The task is to find the biaxial strain in its plane at which Sn2CO2 (single layer) has a minimum direct gap of 2.073 eV, to within 0.007 eV, using calculations with HSE06@PBE in GPAW 26.7.0. The crystal structures used here had been relaxed beforehand with PBEsol. For this task, the runs have been set up at 0, +1.5, +3 and +6 % and at no other settings.

We begin with a run at 0 %, which gives 2.126 eV.

Since the first run already sat at an end of the range and came out too high, the search can only move the other way. +3 % gives 2.071 eV.

That is close enough to the target of 2.073 eV, and the search stops after two runs.